The aim is to find the share of Zn replaced by Cd at which ZnS (P6_3mc) has a band gap of 1.52 eV, to within 0.06 eV. The runs use BLYP in SIESTA 5.4.2. Before the calculations, each structure was relaxed with PBEsol. Calculations can be done at 0, 37.5, 62.5, 87.5 and 100 % and at no other setting.

At 0 %, the result is 2.54 eV. We started at the end of the range, and the result came out too high. That leaves settings on one side only. Next is 37.5 %, which gives 1.83 eV. The last two runs, joined by a straight line, point to about 54 %. So the next run is at 62.5 %, the nearest setting available, and it gives 1.55 eV. Close enough to the target of 1.52 eV. The search ends after three runs.

For reference, the full set of runs in the order they were done:

| share replaced (%) | band gap (eV) |
|---|---|
| 0 | 2.54 |
| 37.5 | 1.83 |
| 62.5 | 1.55 |